For CoPt7 (Fm-3m), the biaxial strain in the (001) plane is sought that yields a magnetocrystalline anisotropy per volume of 0.29 MJ/m³, with a tolerance of 0.04 MJ/m³. Answers are obtained from PBEsol calculations carried out with VASP 6.6.1. The available runs are restricted to settings of -1, 0, +1 and +2 %.

An initial calculation at +1 % yields -0.29 MJ/m³. This value is too low, and since a single run does not indicate the direction of change, a second run is made at 0 %. It gives 0.00 MJ/m³. The straight line through the preceding two runs meets the target at roughly -1.0 %. At the nearest available setting, -1 %, the result is 0.30 MJ/m³. The value thus meets the target of 0.29 MJ/m³ within the stated tolerance, and the search ends here after three runs.